Goal: the pressure at which the volume per atom of KHf2BiO6 (Amm2) reaches 12.8 Å³, within 0.1 Å³. Calculations use PET-OMAD-S in UPET. The choice is limited to 0, 5, 10 and 15 GPa. Runs at other settings are not possible.

First setting 0 GPa. The value comes out as 14.0 Å³. The result is too high. From physics, pressure lowers the volume per atom. That points to 5 GPa as the next setting. 5 GPa gives 13.5 Å³. A straight line through the last two runs reaches the target at about 12.0 GPa. The nearest available setting is 10 GPa. It gives 13.1 Å³. By a straight line through the last two results, the target lies near 13.7 GPa. 15 GPa is the closest setting available. It yields 12.8 Å³. This is close enough. The search is complete after four runs.